To see at which strain along [010] under uniaxial stress Al2In2BiSbAs2 (Pmm2) attains a mean nearest-neighbour distance of 2.625 Å, within 0.001 Å, we run a sequence of calculations with PBE in GPAW 26.7.0. We should keep in mind that runs can only be made at the following settings: -3, -2, -1 and 0 %.

We begin at 0 % and obtain 2.629 Å. The value so far is too high. Since stretching a crystal usually moves its atoms apart, the next setting should lie on the side this indicates, and so we take -2 %, which gives 2.619 Å. If we draw a straight line through the last two points, it meets the target near -0.8 %. We take -1 %, the closest setting we have, and obtain 2.624 Å. This result is within the tolerance, so the search is finished.